Candidates are calculated one after another until one has a minimum direct gap of 1.975 eV, within 0.100 eV. The pool holds 15 films with (100) faces. The method is PBE in GPAW. Each candidate has a mean nearest-neighbour distance from earlier calculations. These values are collected in the table.

```
candidate       crystal structure    film  mean nearest-neighbour distance (Å)
CdSO4(100)                 Pmn2_1   9.9 Å                                1.623
BaCdSbF(100)               P4/nmm   7.0 Å                                2.718
Ga3SbAs2(100)               I-4m2   4.2 Å                                2.480
CsAlBr4(100)                 Pnma  12.6 Å                                2.564
AlGa2Sb3(100)               I-4m2   8.8 Å                                2.678
TeSe(100)                      C2  11.0 Å                                2.520
Al2SeS(100)                Pmn2_1   9.4 Å                                2.299
Sr2TiSnO6(100)               I4/m   5.7 Å                                2.025
HfO2(100)                  Pca2_1   7.9 Å                                2.014
Na3AsSe4(100)             P-42_1c  18.6 Å                                2.601
ZrGeO4(100)                 I-4m2   5.8 Å                                1.880
LiBeP(100)                 P4/nmm   7.2 Å                                2.265
Ga5Sb2As3(100)                 C2  18.8 Å                                2.551
In5As2P3(100)                Imm2   8.6 Å                                2.573
In2SeS(100)                Pmn2_1   8.2 Å                                2.533
```

Among films with (100) faces, a larger mean nearest-neighbour distance mostly goes with a smaller minimum direct gap. This rule comes from earlier results. It is used to pick the next candidate.

1. The search starts with Al2SeS(100). The result is 1.317 eV.
2. A result that is too low calls for a smaller mean nearest-neighbour distance. The candidate Sr2TiSnO6(100) has 2.025 Å. It yields 3.020 eV.
3. The linear estimate from the last two results is a mean nearest-neighbour distance of roughly 2.193 Å. LiBeP(100), with 2.265 Å, is the closest of those left, and its result is 1.928 eV.

The target of 1.975 eV is met by LiBeP(100), with 1.928 eV. The search used three runs.